### Finding the pressure that gives HgTe (rock salt) a set density

We look for the pressure that brings the density of HgTe (rock salt) to 10.00 g/cm³, to within 0.03 g/cm³, with WC calculations run in GPAW 26.7.0. You can run the calculation at 0, 1, 2, 3 and 4 GPa, but at no other setting.

The first run, at 1 GPa, gives 10.18 g/cm³. The current result is too high. Because pressure raises the density, the step goes to 0 GPa. It gives 10.01 g/cm³. That meets the target 10.00 g/cm³ within the tolerance. Search complete after two runs.